The volume per atom of GdCuSn (P6_3mc) as a function of the strain along [1-100] under uniaxial stress

The question is at which strain along [1-100] under uniaxial stress the volume per atom of GdCuSn (P6_3mc) reaches 22.51 Å³, to within 0.01 Å³. Calculations with VASP at the PBE level are used to answer it. Calculations are, however, available only at -1, 0, +1 and +2 %, so the answer must be drawn from these settings alone.

At 0 %, the calculation yields 22.33 Å³.

Because stretching a crystal usually gives it more volume, a value that is too low indicates which side of the range to explore. The next run, at +2 %, yields 22.51 Å³.

With the target met to within the tolerance, nothing further is required.